Which of 12 crystals of four elements has a formation energy of -3.215 eV/atom, within 0.100 eV/atom? Candidates are calculated one after another with PBE in VASP 6.6.1. From previous calculations, the mean nearest-neighbour distance is available for each candidate. These values are given below.

```
candidate,structure,mean nearest-neighbour distance (Å)
Si2SnCO8,C2,1.57
SiGe2SnO8,Immm,1.86
CaYAlO4,I4mm,2.00
Ba3HfTi2O9,P4mm,2.17
Li2Mg4NiPt,R-3m,2.75
Al2CoCuRu2,Cmmm,2.53
Ca2ZrSnO6,Amm2,2.08
InCuSeS,I2_12_12_1,2.41
Ag2SnPbI6,P4/m,3.19
Ga4SbP2N,P-4m2,2.31
TiWMo2Si8,I-4m2,2.63
Ba2LaTaO6,P4/mmm,2.29
```

Earlier results for crystals of four elements show that those with a larger mean nearest-neighbour distance mostly have a higher formation energy. This is used to guide the choice of candidates.

For Ba2LaTaO6, the first candidate, the formation energy comes out as -2.853 eV/atom.

This is too high, so a crystal with a smaller mean nearest-neighbour distance is taken next: Ba3HfTi2O9, with 2.17 Å. It gives -3.174 eV/atom.

With two runs made in total, this crystal is identified as the one sought.